**Finding the strain along [0001] under uniaxial stress that gives GaInAsN (R3m) a wanted mean nearest-neighbour distance**

We want the mean nearest-neighbour distance of GaInAsN (R3m) to come to 2.179 Å, within 0.001 Å, by changing the strain along [0001] under uniaxial stress. Calculations with PBE in SIESTA show when it does. The choice is limited to -2, -1, 0, +1 and +2 %, the only settings at which runs can be made.

The search begins at 0 %, which gives 2.175 Å.

The current value is too low. Since stretching a crystal usually moves its atoms apart, we choose +2 %, and the result is 2.184 Å.

From the last two runs, a linear estimate puts the target at about +0.9 %. At +1 %, the nearest available setting, the result is 2.179 Å.

This meets the target within the tolerance, and the search ends.